This section looks for an electron affinity of 3.8 eV among 9 single layers, with a tolerance of 0.1 eV. Calculations use r2SCAN+D3(BJ) in GPAW and are done one by one.

The following table gives the band gap of every candidate. The values come from earlier calculations.

| candidate | band gap (eV) |
|---|---|
| HgI2 | 2.301 |
| BiSbI6 | 2.591 |
| MoTe4Br | 1.293 |
| AsPTe3 | 0.545 |
| In6Se5S | 2.056 |
| MgCl2 | 7.085 |
| W2MoSe2S4 | 1.786 |
| Ga2GePbTe2 | 0.163 |
| GeSn3S8 | 1.508 |

Earlier data on single layers show a trend. A larger band gap mostly comes with a smaller electron affinity.

The search begins with W2MoSe2S4. The calculated electron affinity is 4.0 eV. This is too high. A crystal with a larger band gap is next: HgI2, with 2.301 eV. It gives 4.2 eV. For HgI2, the value moved the wrong way. The band gap is therefore not the only factor. The search goes on. To bring the value down, a crystal with a larger band gap is chosen. This is BiSbI6 (2.591 eV), which gives 3.8 eV. This meets the target of 3.8 eV. The search ends here.